**Screening crystals that contain boron for a given mean nearest-neighbour distance**

This section looks for a crystal among 15 crystals that contain boron whose mean nearest-neighbour distance is 1.5351 Å, give or take 0.0400 Å. Candidates are calculated one by one with MACE-MPA-0 in MACE.

For guidance, the table below gives the known mean atomic mass of every candidate.

| candidate | mean atomic mass (u) |
|---|---|
| Al2B3N5 (Cm) | 15.6 |
| B2PN (R3m) | 16.7 |
| Cu6B2C3O3 (Pmm2) | 34.8 |
| Li3AuB4C4 (P2/m) | 25.8 |
| B2O3 (Cmc2_1) | 13.9 |
| Ti6GaBSb (P-6) | 54.4 |
| MnFeB2 (I-4m2) | 33.1 |
| Al2InBSb2As2 (Pmm2) | 71.6 |
| MgBe5B4O12 (P2/m) | 13.8 |
| HfWB2 (Amm2) | 96.0 |
| CoNi2B3 (Amm2) | 34.8 |
| Y2ScBN4 (Cm) | 36.2 |
| LiAgSi2B2 (P-3m1) | 32.1 |
| AlGaB2N4 (P-42m) | 21.8 |
| AlBAs2 (P3m1) | 46.9 |

Earlier results for crystals that contain boron show that those with a higher mean atomic mass mostly have a larger mean nearest-neighbour distance, which helps guide the choice here.

Our first calculation, for Al2InBSb2As2, yields 2.4056 Å. Too high, so a lower mean atomic mass is called for. The next choice is MgBe5B4O12, at 13.8 u, and it yields 1.5217 Å. This crystal fits the target of 1.5351 Å, which ends the search.